# CaTi4S8 (R-3m): dependence of the transverse strain on strain along [11-20] under uniaxial stress

Target: a transverse strain of -0.447 % (tolerance 0.050 %) for CaTi4S8 (R-3m), adjusted through the strain along [11-20] under uniaxial stress. Method: PBE, VASP. Within this data set, the setting takes the values -2, -1, +1 and +2 % only.

A first run was made at -1 %. It gives 0.242 %. Because a crystal that is stretched in one direction usually shrinks across it and the present value is too high, setting +2 % was taken next. It gave -0.472 %. This is within the tolerance, and the search ends after two runs. An interpolation between the runs gives about +1.89 % as the setting for exactly -0.447 %.